# A search over the biaxial strain in the (001) plane for a chosen density of Cd2PbF6 (I4/mmm)

We determine, through calculations with PBE in GPAW 26.7.0, the biaxial strain in the (001) plane at which the density of Cd2PbF6 (I4/mmm) equals 6.604 g/cm³ within 0.020 g/cm³. Runs were possible at -1.5, 0, +1.5 and +3 % and at no other settings, which limits the question to these points.

The search opens with a run at 0 %, which gives 6.740 g/cm³. The value so far was too high. Because stretching a crystal usually lowers its density, the next run used +1.5 %, which gave 6.615 g/cm³. That is close enough to the target of 6.604 g/cm³, and the search is complete after two runs.